The band gap of SnS (Pnma) is to be brought to 1.379 eV, within 0.010 eV, by varying the biaxial strain in the (010) plane. Each run is an mBJ calculation in VASP. Relaxation of the structures was done first, with r2SCAN. Only the settings -2.4, -1.2, 0, +1.2 and +2.4 % are available for runs.

The first run, at -2.4 %, gives 1.307 eV.

The value from the first run, taken at an end of the range, is too low. This leaves the settings on one side only, and 0 % comes next, giving 1.326 eV.

Since the last step fell short, the search goes on to +1.2 %, which gives 1.361 eV.

The last step went the right way but not far enough. The next run, at +2.4 %, gives 1.410 eV.

No setting meets the target. +1.2 % and +2.4 % are neighbours whose results bracket 1.379 eV, but neither lies within the tolerance. The closer is +1.2 %, with 1.361 eV. A straight line between the two reaches 1.379 eV at about +1.6 %.